Which of the crystals of space group Fm-3m has the wanted effective hole mass

The candidates are 10 crystals of space group Fm-3m. The goal is an effective hole mass of 0.79 mₑ, within 0.04 mₑ. We calculate the effective hole mass of one candidate after another, with LDA in VASP 6.6.1.

Earlier calculations provide the minimum direct gap. The table shows it for each candidate.

| candidate | minimum direct gap (eV) |
|---|---|
| Ba2NbBiO6 | 2.0 |
| BaCaZr2O6 | 3.2 |
| Zn6SnO8 | 1.2 |
| Cs2LiSbI6 | 2.1 |
| Ba2TaSbO6 | 1.5 |
| MgWPb2O6 | 2.6 |
| CaLi6Cl8 | 6.0 |
| Cs2InBiF6 | 1.4 |
| Cs2RbBiF6 | 4.7 |
| Cs2NaBiF6 | 5.2 |

Earlier results for crystals of space group Fm-3m show that a larger minimum direct gap mostly goes with a larger effective hole mass. We use this to choose.

1. Start with Cs2InBiF6. The result is 0.25 mₑ.
2. That is too low. So a crystal with a larger minimum direct gap is next: Ba2NbBiO6, with 2.0 eV. It gives 0.34 mₑ.
3. From the last two results, a straight line points to a minimum direct gap near 5.0 eV. Cs2NaBiF6 is nearest among the rest, at 5.2 eV. It gives 5.20 mₑ.
4. A straight line through the last two results puts the target at a minimum direct gap of about 2.3 eV. Of those left, Cs2LiSbI6 comes nearest, with 2.1 eV. It gives 0.76 mₑ.

This crystal matches the target. The search ends.